## Target mean nearest-neighbour distance for TiWCN (P-3m1): search over biaxial strain in the (0001) plane

Task: find the biaxial strain in the (0001) plane at which the mean nearest-neighbour distance of TiWCN (P-3m1) reaches 2.1550 Å, within 0.0010 Å. Each run calculates the mean nearest-neighbour distance with PBEsol in VASP 6.6.1. Runs are possible only at -1.5, -0.75, 0, +0.75 and +1.5 %.

A first run at 0 % yields 2.1526 Å.
With the value too low, the search moves toward +1.5 % because stretching a crystal usually moves its atoms apart. That run gives 2.1631 Å.
The target is bracketed by 0 % and +1.5 %. A run at +0.75 %, in between, gives 2.1578 Å.
Between 0 % and +0.75 %, two neighbouring settings, the result passes 2.1550 Å without either run falling within the tolerance. The best available setting is 0 %, with 2.1526 Å, and a linear estimate puts the target at about +0.35 %.

For reference, the runs described above are listed below in the order they were carried out.

```
strain (%)  mean nearest-neighbour distance (Å)
0                                        2.1526
1.5                                      2.1631
0.75                                     2.1578
```